**Search among crystals of space group R-3m that contain carbon for a target net spin moment per atom**

Which of 10 crystals of space group R-3m that contain carbon has a net spin moment per atom of 0.32 μB, within 0.07 μB? The net spin moment per atom is calculated with PBE+U in VASP, one candidate at a time. The table below lists the volume per atom of each candidate, taken from earlier calculations.

```
candidate     volume per atom (Å³)
Gd2Mn17C3                    12.12
Eu3Pt7C2                     17.45
SrNiC2O6                     11.83
Gd2Co17C3                    11.76
Eu4Fe3C6                     14.43
Eu2Ga2Fe15C3                 12.69
Eu2Fe17C3                    12.47
Gd2Fe17C3                    12.27
EuOs12C6                     12.84
Eu5Co2C6                     17.57
```

Earlier results for crystals of space group R-3m that contain carbon show that those with a larger volume per atom mostly have a larger net spin moment per atom, and this guides the choice. The search begins with Gd2Mn17C3, which gives 0.84 μB. Gd2Co17C3 follows, as its volume per atom of 11.76 Å³ is smaller and the last result was too high. The result is 0.27 μB. This matches the target of 0.32 μB within the tolerance, and after two runs the crystal sought has been found.